The question is at which biaxial strain in the (001) plane the mean nearest-neighbour distance of Ti2TaNbSi8 (Pm) reaches 2.506 Å, within 0.001 Å, and PBEsol calculations in VASP are used to find it. Keep in mind that the available settings are limited to 0, +0.5, +1 and +1.5 %.

Starting at 0 %, the calculation yields 2.497 Å. The value so far is too low, and since stretching a crystal usually moves its atoms apart, the next setting to try is +0.5 %, which gives 2.501 Å. A linear estimate from the last two results points to roughly +1.12 %. Running at +1 %, the nearest setting to that, gives 2.505 Å. That is within the tolerance of the target, so the search stops here.

Putting the runs together in the order they were made gives the following table.

```json
[
  {"strain (%)": 0, "mean nearest-neighbour distance (Å)": 2.497},
  {"strain (%)": 0.5, "mean nearest-neighbour distance (Å)": 2.501},
  {"strain (%)": 1, "mean nearest-neighbour distance (Å)": 2.505}
]
```